## Matching a target band gap within crystals that contain magnesium

We calculate the band gap of 14 crystals that contain magnesium one by one with PBEsol in SIESTA 5.4.2 until one reaches 3.51 eV within 0.10 eV.

The table shows the mean nearest-neighbour distance of every candidate, taken from earlier calculations.

| candidate | structure | mean nearest-neighbour distance (Å) |
|---|---|---|
| MgZn2CdTe4 | Pmm2 | 2.70 |
| MgO | P4_2/mnm | 1.97 |
| MgZnSe2 | P6_3mc | 2.50 |
| MgMnO3 | I4/mcm | 1.92 |
| Mg2SeS | Pmmn | 2.63 |
| MgTiTlAg | F-43m | 2.91 |
| CaMg2Pb | P4/mmm | 3.18 |
| Mg2SiSnAs4 | I-4 | 2.47 |
| MgCo2S4 | spinel | 2.28 |
| MgScGaO4 | R3m | 1.98 |
| MgZn3O4 | Pm | 1.97 |
| MgCN2 | R-3m | 1.49 |
| Mg6CuSb | Amm2 | 2.88 |
| Li2MgPb | P6_3/mmc | 2.86 |

The choice follows a trend from earlier results for crystals that contain magnesium: where the mean nearest-neighbour distance is larger, the band gap is mostly smaller. The search begins with MgZn2CdTe4. Its band gap is 1.27 eV. The last value lies below the target, so the next candidate needs a smaller mean nearest-neighbour distance. We choose MgMnO3 (1.92 Å), which gives 0.37 eV. MgMnO3 does not follow the rule of thumb: its result moves away from the target. Other factors besides mean nearest-neighbour distance play a part, and we keep searching. We are below the target and move to a smaller mean nearest-neighbour distance: MgCN2, at 1.49 Å, yields 3.46 eV. This is the crystal in question, and the search ends after three runs.